The question is at which biaxial strain in the (0001) plane the volume per atom of Hf3Ti2Ga3 (P6_3/mcm) comes to 17.7 Å³, within 0.1 Å³. It was answered by calculations with r2SCAN using VASP 6.6.1. Runs are restricted to the settings -1.2, 0, +1.2 and +2.4 %.

The calculation at 0 %, the first of the series, gave 18.0 Å³.

Because stretching a crystal usually gives it more volume, a value that is too high indicates on which side the next setting should lie. Accordingly, -1.2 % was tried, with a result of 17.7 Å³.

This result is within the tolerance, so the search was concluded.